## Finding a crystal with a given degree of spin polarisation near the Fermi level among crystals of space group Cm that contain platinum

Here the question is which of 8 crystals of space group Cm that contain platinum reaches a degree of spin polarisation near the Fermi level of 48 % within 1 %, answered by calculating one candidate at a time with PBEsol in VASP.

Listed below is the mean nearest-neighbour distance for each candidate, as known from earlier calculations.

| candidate | mean nearest-neighbour distance (Å) |
|---|---|
| FePt3B4 | 2.008 |
| MnCoPt2B2 | 2.106 |
| Fe2CoPtB2 | 2.115 |
| CoNiPt2 | 2.564 |
| CoNi3Pt2 | 2.520 |
| Fe3CoPt3 | 2.563 |
| Al4Co2Pt | 2.451 |
| Fe2Ni2Pt | 2.478 |

The choice of candidates was guided by earlier results for crystals of space group Cm that contain platinum, in which those with a larger mean nearest-neighbour distance mostly show a higher degree of spin polarisation near the Fermi level.

To begin, Al4Co2Pt is taken, giving a degree of spin polarisation near the Fermi level of 16 %. Since the value falls short, a candidate with a larger mean nearest-neighbour distance comes next. That is CoNiPt2 (2.564 Å), which gives 53 %. A straight line through the last two results puts the target at a mean nearest-neighbour distance of about 2.549 Å. Of the remaining candidates, Fe3CoPt3 comes nearest (2.563 Å) and gives 47 %. This matches 48 % within the tolerance, and the search ends with this crystal.